Problem: at which share of Cd replaced by Al does the lattice parameter a of CdTe (wurtzite) reach 4.63 Å, within 0.01 Å? We answer this with WC calculations in SIESTA 5.4.2. Calculations are available only at the following settings: 0, 5.56, 12.5 and 25 %.

A first calculation at 12.5 % returns 4.65 Å. This is too high. With one point we cannot tell which way to go, so a second run is made at 5.56 %. It gives 4.63 Å. This is within the tolerance, so the search ends.